The search covers 13 crystals that contain bismuth, and ends when a candidate with an effective hole mass of 1.214 mₑ, within 0.060 mₑ, is found. Each rev-vdW-DF2 calculation is done in VASP 6.6.1.

Each candidate's band gap is already known from earlier work and is given in the table below.

| candidate | structure | band gap (eV) |
|---|---|---|
| Cd3Bi2S2Cl8 | C2/m | 2.65 |
| AuBiNF | P3m1 | 0.59 |
| AgBiNF | P3m1 | 1.10 |
| AgBiNCl | R3m | 0.74 |
| Ca2TaBiO6 | Pmm2 | 1.54 |
| Bi2Sb2Te3SeS2 | Cm | 0.51 |
| Bi4Sb2Te3Se4S2 | P-1 | 0.55 |
| CuBiTeCl2 | Cmcm | 1.20 |
| BiTeCl | P6_3mc | 1.14 |
| GeBiSbSe4 | Cm | 0.31 |
| Sc2BiSbTe6 | Pm | 0.48 |
| Bi2SeO5 | Aem2 | 2.78 |
| Bi3Sb3Te3Se4S2 | P1 | 0.48 |

Earlier results for crystals that contain bismuth show that those with a larger band gap mostly have a larger effective hole mass, which guides the choice of candidate.

1. The first calculation, for CuBiTeCl2, gives an effective hole mass of 1.138 mₑ.
2. This is too low, so a crystal with a larger band gap is tried next: Cd3Bi2S2Cl8, whose band gap is 2.65 eV. It gives 1.732 mₑ.
3. On a linear estimate, the target corresponds to a band gap near 1.39 eV. Among the remaining crystals Ca2TaBiO6 is closest, at 1.54 eV, and its result is 1.242 mₑ.

With this result the crystal sought has been found, and the search ends.